I wanted to find the pressure at which the volume per atom of MgZnSe2 (R-3m) reaches 19.310 Å³, within 0.020 Å³, using SCAN calculations in GPAW 26.7.0. I can only run calculations at the following settings: 0, 0.5, 1 and 1.5 GPa.

I started at 0 GPa and obtained 19.576 Å³. The value so far is too high. Since pressure lowers the volume per atom, I moved to 0.5 GPa, which gave 19.444 Å³. The linear estimate from the two latest runs is 1.01 GPa. Taking the nearest setting, 1 GPa, I obtained 19.317 Å³. The result lies within the tolerance of the target, so no further runs are needed.